## Finding the strain along [11-20] under uniaxial stress at which GeBi2Sb2Te7 (P-3m1) reaches a target mean nearest-neighbour distance

We want a mean nearest-neighbour distance of 3.0357 Å for GeBi2Sb2Te7 (P-3m1), within 0.0020 Å. The setting to change is the strain along [11-20] under uniaxial stress. All runs are rev-vdW-DF2 calculations in VASP 6.6.1. We can only run the calculation at -4.5, -3, -1.5 and 0 %. No other settings are available.

At -4.5 %, the first run gives 3.0324 Å.

So far the result is too low. Because stretching a crystal usually moves its atoms apart, the next setting is -3 %. It gives 3.0414 Å.

We end with the pair -4.5 % and -3 %. They are neighbours, and their results lie on either side of 3.0357 Å. Neither is within the tolerance. The closer one is -4.5 %, at 3.0324 Å. Along a straight line between the two results, the target would be reached at about -4.0 %.